**Screening sheets that contain selenium by electron affinity**

The task is to identify which of 11 sheets that contain selenium has an electron affinity within 0.06 eV of 5.47 eV, calculating the electron affinity with PBE+D3 in PySCF for one candidate at a time. The geometries come from a prior relaxation with PBE+D3(BJ).

The candidates and their band gaps, as obtained in earlier calculations, are as follows.

| candidate | form | band gap (eV) |
|---|---|---|
| InSe | turned 180°, Se over a hollow | 0.991 |
| Sb4Te3Se3 | single layer | 0.553 |
| Sb2Te2Se | single layer | 0.712 |
| GaSe | 2 layers | 1.465 |
| SnSe2 | 3 layers | 0.621 |
| BiSbTeSe2 | turned 180°, Se over Te | 0.650 |
| GeSn2Se6 | single layer | 0.382 |
| GaInSeS | 2 layers | 1.141 |
| Sb4Se3S3 | 2 layers | 0.908 |
| Ga2TeSe | 2 layers | 0.999 |
| Bi2Se3 | 2 layers | 0.523 |

Among sheets that contain selenium, a larger band gap has mostly gone with a smaller electron affinity in earlier results, and the search uses this as a guide. For BiSbTeSe2, the first candidate, the electron affinity comes out at 4.65 eV. Since the value is below the target, the next candidate has a smaller band gap: GeSn2Se6 at 0.382 eV, giving 5.45 eV. This crystal meets the target of 5.47 eV, and the search stops here.